## Picking a crystal with a set volume per atom from crystals that contain gallium

Calculations with MACE-MPA-0, run in MACE 0.3.16, are made one candidate at a time to find which of 13 crystals that contain gallium reaches a volume per atom of 13.1 Å³, within 0.6 Å³. The table below lists the mean atomic mass of each candidate, which is already known.

| candidate | structure | mean atomic mass (u) |
|---|---|---|
| V3Ga3N8 | P-6 | 34 |
| AlGaB2O6 | R32 | 21 |
| TiGaSb | Fdd2 | 80 |
| Mn2AlGaPb2 | P4mm | 103 |
| AlGaB2N4 | P3m1 | 22 |
| AlGa2As2P | Imm2 | 58 |
| Na2GaInS4 | I-4 | 45 |
| Sc4GaIn2N7 | I4mm | 41 |
| ScGaIn2N4 | I-4m2 | 50 |
| GaRu3 | I4/mmm | 93 |
| GaInCd4O6 | P2/m | 61 |
| Al2GaAg3O6 | C2/m | 45 |
| CaGa2Si2 | I4/mmm | 47 |

Within crystals that contain gallium, those with a higher mean atomic mass have mostly shown a larger volume per atom in earlier results, and this guides the search.

1. Calculating Mn2AlGaPb2 first gives a volume per atom of 20.0 Å³.
2. This is too high, so a crystal with a lower mean atomic mass is tried next: GaInCd4O6, whose mean atomic mass is 61 u. It gives 13.6 Å³.

This crystal is the one that was looked for, and the search ends here.